A series of r2SCAN calculations with VASP was used to identify the pressure at which the mean nearest-neighbour distance of ZrSnPb2O6 (Amm2) comes to 2.0863 Å, within 0.0010 Å. Calculations are available only at the following settings: 0, 3, 6 and 9 GPa.

The first run, at 0 GPa, gives 2.1053 Å. It is known that pressure usually brings the atoms closer together. As the value so far was too high, the search moved to 6 GPa, where the result was 2.0925 Å. A linear estimate from the last two results places the target near 8.9 GPa. At the closest available setting, 9 GPa, we obtain 2.0862 Å. The target is thus met at 9 GPa, where the calculation gives 2.0862 Å.

For reference, all calculations are collected below in the sequence in which they were carried out.

| pressure (GPa) | mean nearest-neighbour distance (Å) |
|---|---|
| 0 | 2.1053 |
| 6 | 2.0925 |
| 9 | 2.0862 |